## Biaxial strain in the (110) plane required for a target band gap in Cu2O (Pn-3m)

For Cu2O (Pn-3m), the biaxial strain in the (110) plane is varied until the band gap is within 0.007 eV of 1.872 eV. The runs use HSE06 in VASP. The calculations use geometries relaxed earlier with PBE. Results can be obtained for 0, +0.8, +1.6 and +2.4 %, and for no setting in between or beyond.

The initial run is at +2.4 %. It gives 1.821 eV. Starting from an extreme setting gave a value that is too low. That leaves settings on one side only, and the next run, with +0.8 %, gives 1.918 eV. A linear estimate based on the last two runs gives roughly +1.56 %. The next run uses +1.6 %, nearest to that, and yields 1.872 eV. This meets the target within the tolerance. The search ends after three runs.